The task is to find the strain along [010] under uniaxial stress at which the density of Ta2O5 (Cmmm) reaches 7.48 g/cm³, within 0.01 g/cm³. We answer it with PBE calculations in VASP. Calculations are available only at -2, -1, 0, +1 and +2 %, so the answer has to be chosen from among these settings.

We begin at 0 % and obtain 7.41 g/cm³. We know that stretching a crystal usually lowers its density. With the value so far too low, this tells us to continue with -1 %, and that run yields 7.44 g/cm³. On a straight line through the last two points, the target lies at about -2.3 %. The closest setting we can use is -2 %, and there the result is 7.48 g/cm³. This meets the target of 7.48 g/cm³ within the tolerance, which ends the search.

The table below lists every run described above, in the order in which it was carried out.

| strain (%) | density (g/cm³) |
|---|---|
| 0 | 7.41 |
| -1 | 7.44 |
| -2 | 7.48 |